The question is which of 12 crystals of space group P-3m1 has a mean nearest-neighbour distance of 2.3532 Å, within 0.0300 Å. The mean nearest-neighbour distance is calculated with SevenNet-0 in SevenNet, one candidate at a time. The mean atomic mass of every candidate is already known and is listed below.

| candidate | mean atomic mass (u) |
|---|---|
| ZnPtSe2 | 105 |
| Zr6C5N | 52 |
| Sr2GeTe3 | 105 |
| BaAg2Se2 | 102 |
| Ti4W2CN | 73 |
| Lu2SO2 | 83 |
| Ba3CdSb2O9 | 61 |
| Co2PtSi6 | 53 |
| SiGe | 50 |
| Ba3SeO2 | 87 |
| BaSr2Hf3O9 | 66 |
| Sr3Hf2SnO9 | 59 |

Earlier results for crystals of space group P-3m1 point to a tendency for the mean nearest-neighbour distance to be larger when the mean atomic mass is higher, and the search makes use of this.

Starting with Co2PtSi6, the calculation gives 2.3042 Å.

As the result is too low, the search moves to a higher mean atomic mass and takes Sr3Hf2SnO9 (59 u), which comes out at 2.2346 Å.

With Sr3Hf2SnO9 the value went the wrong way, despite what the mean atomic mass suggested, so more than the mean atomic mass is at work here. Further candidates follow. Since the result lies below the target, the next candidate should have a higher mean atomic mass. The crystal BaSr2Hf3O9, with 66 u, gives 2.2401 Å.

To bring the result up, a crystal with a higher mean atomic mass is needed, and Ti4W2CN, with a mean atomic mass of 73 u, gives 2.2755 Å.

A linear estimate through the previous two points places the target at a mean atomic mass near 88 u. Of the untried candidates, Ba3SeO2 with 87 u lies closest and comes out at 2.9260 Å.

To bring the result down, a crystal with a lower mean atomic mass is needed, and Lu2SO2, with a mean atomic mass of 83 u, gives 2.3322 Å.

The value is close enough to the target of 2.3532 Å, so the search ends with this crystal.